The candidates are 9 crystals of space group P3m1 that contain nitrogen. The goal is an elastic constant C13 of 150 GPa, within 6 GPa. We calculate the elastic constant C13 of one candidate after another, with PET-OMat-S in UPET. We already have the formation energy of each candidate from earlier calculations. They are listed below.

| candidate | formation energy (eV/atom) |
|---|---|
| HfNbRuN3 | -0.75 |
| ZrTiTaN3 | -1.50 |
| Y2AsN | -1.14 |
| AlGa2AsN2 | -0.29 |
| Sc3Ga5N8 | -0.90 |
| Al3P2N | -0.61 |
| Ta3Nb5N8 | -1.17 |
| Zr2Ta3CrN6 | -1.00 |
| ZrNb3C2N2 | -0.91 |

Among crystals of space group P3m1 that contain nitrogen, earlier results link formation energy and elastic constant C13. A higher formation energy mostly means a lower elastic constant C13. We pick candidates on that basis.

The calculation for Y2AsN comes first. It gives an elastic constant C13 of 61 GPa. This is too low, so we need a lower formation energy. ZrTiTaN3 has -1.50 eV/atom. Its result is 223 GPa. Above the target. The next candidate, Ta3Nb5N8, has a higher formation energy of -1.17 eV/atom. It gives 152 GPa. This is the crystal we were looking for.